The question for InClO (single layer) is this: at which biaxial strain in its plane does its band gap come to 2.40 eV, within 0.01 eV? Calculations with PBE in Quantum ESPRESSO will tell us. Here the choice is limited: a run can be performed at -1.2, 0, +1.2 and +2.4 %, and at no other setting.

The search opens with a run at 0 %, which gives 2.55 eV.
This is too high, and a single run does not tell us which way to move, so we make a second run at +1.2 %. It gives 2.48 eV.
A linear estimate from the last two runs places the target near +2.6 %. The nearest setting we can use is +2.4 %, and there the calculation gives 2.40 eV.
The result therefore lies close enough to the target of 2.40 eV, and we stop after three runs.

All of the runs described above appear in the table below, which keeps them in the order in which they were made.

```
strain (%),band gap (eV)
0,2.55
1.2,2.48
2.4,2.40
```